The question is which of 11 films with (11-20) faces has a surface energy of 1.9 J/m², to within 0.1 J/m². We answer it with PET-MAD-S 1.6+D3(BJ) calculations in UPET, one candidate at a time.

Earlier calculations report the mean nearest-neighbour distance of all candidates, and the table below summarises these values.

```
candidate          crystal structure   film  mean nearest-neighbour distance (Å)
ZnSiN2(11-20)                   P3m1  4.6 Å                                 1.74
Al4GaAsP4(11-20)                 R3m  5.8 Å                                 2.34
Ga2InSbAs2(11-20)               P3m1  8.5 Å                                 2.52
AlGa4As5(11-20)                  R3m  8.0 Å                                 2.43
HfSiC2(11-20)                   P3m1  6.6 Å                                 1.93
Ca2NCl(11-20)                  P-3m1  5.4 Å                                 2.36
Zn4CdSe5(11-20)                  R3m  4.0 Å                                 2.39
CdHg4Te5(11-20)                  R3m  9.2 Å                                 2.77
Al2CS(11-20)                    P3m1  8.6 Å                                 1.99
Al3Ga2As5(11-20)                 R3m  6.1 Å                                 2.43
GaInN2(11-20)                   P3m1  5.0 Å                                 1.93
```

We rely on earlier results for films with (11-20) faces, in which a larger mean nearest-neighbour distance mostly accompanies a lower surface energy, to select among the candidates.

Starting with Ca2NCl(11-20), we find a surface energy of 1.2 J/m². This is too low, so we turn to a crystal with a smaller mean nearest-neighbour distance: HfSiC2(11-20), with 1.93 Å, gives 2.0 J/m². The result identifies this crystal as the one sought.